**Which share of Cd replaced by Zn gives HgCdTe2 (P3m1) the wanted lattice parameter c**

Search over the share of Cd replaced by Zn for HgCdTe2 (P3m1), target lattice parameter c 14.737 Å, tolerance 0.020 Å. Method Stillinger-Weber, program LAMMPS. Available settings for the runs: 0, 25, 50, 75 and 100 %. No other values can be run.

Initial setting 0 %. Result: 14.936 Å. The starting setting was the end of the available range, and its value was too high. The search can move in one direction only. Next: 50 %, giving 14.743 Å. The run at 50 % gives 14.743 Å, which meets the target. Runs made: two runs.